**Tuning the band gap of GaAs (zinc blende) by pressure**

Target: a band gap of 0.785 eV for GaAs (zinc blende), within 0.030 eV. Calculations with AM05 in Elk search over pressure. The structures used here were relaxed with PBEsol in advance. Runs can be made at 0, 1.5, 3 and 6 GPa and at no other settings.

Starting at 0 GPa gives 0.476 eV. The first run sat at the edge of the settings and fell short. Only one side is left to try. 3 GPa comes next and yields 0.768 eV. This is within tolerance of the target, 0.785 eV, and the search ends after two runs.